Our aim is to find the share of Al replaced by Zn at which Mg5Al3 (Amm2) has a formation energy of 0.013 eV/atom, within 0.003 eV/atom. To this end we carry out a series of PBE calculations in the unnamed plane-wave code. The calculations, however, can be carried out only at 0, 33.3, 66.7 and 100 %, so any answer has to come from among these settings.

Starting at 66.7 %, we obtain -0.017 eV/atom. We are below the target and need a second point to see which way to go. At 100 % the calculation gives -0.042 eV/atom. The straight line through the two most recent runs crosses the target at about 27 %. Taking the closest available setting, 33.3 %, we find 0.003 eV/atom. That step moved the right way yet fell short, so the next run is at 0 %, further along, and it yields 0.013 eV/atom. Since this is within the tolerance of the target, the search ends at this point.